Tuning the minimum direct gap of Ba2NaLiAs2 (P-62m) by varying the biaxial strain in the (10-10) plane

Goal: the biaxial strain in the (10-10) plane at which Ba2NaLiAs2 (P-62m) has a minimum direct gap of 0.59 eV, within 0.01 eV. Calculations with PBE in CP2K. Choice of setting is restricted to -3, -1.5, 0, +1.5 and +3 %.

The first setting, 0 %, gives 0.68 eV. Above target, direction unknown. Second run at +3 %: 0.75 eV. A straight line through the last two results points to about −3.9 %. −3 % is the nearest setting and gives 0.56 eV. A straight line through the last two runs reaches the target near −2.1 %. The nearest available setting is −1.5 %, which gives 0.63 eV. The search ends with no setting in tolerance. The results for the neighbouring settings −3 % and −1.5 % bracket the target of 0.59 eV. −3 % comes closest, at 0.56 eV. Interpolating linearly between them gives about −2.4 %.